This search goes through 14 crystals of space group Cm to find a shear modulus of 60 GPa, within 6 GPa. One candidate is calculated at a time, using MACE-MPA-0 in MACE. Previous calculations provide the mean nearest-neighbour distance for all candidates:

| candidate | mean nearest-neighbour distance (Å) |
|---|---|
| Al4GaInN6 | 1.923 |
| AlGa7As5N3 | 2.161 |
| FeCoNi2B4 | 1.950 |
| Al2GaIn4BSb8 | 2.614 |
| YAl2GaN4 | 1.954 |
| GdAl2GaO6 | 1.877 |
| SiGe4Sn3C2 | 2.236 |
| Hf5Se3S | 2.717 |
| ZnPb2Se2S | 2.570 |
| Hf2Ta3WC6 | 2.212 |
| Ga6Sb5As | 2.622 |
| AlIn5As2P4 | 2.514 |
| ZrTaNbN3 | 2.211 |
| Mg2ZrHf2TiO10 | 1.996 |

Earlier results for crystals of space group Cm show that those with a larger mean nearest-neighbour distance mostly have a lower shear modulus. This guides the choice of the next candidate.

The first calculation, for AlGa7As5N3, gives 32 GPa. That is too low, so the next candidate has a smaller mean nearest-neighbour distance: Mg2ZrHf2TiO10, with 1.996 Å. It gives 60 GPa. That matches the target of 60 GPa, so this is the crystal sought. The search stops here.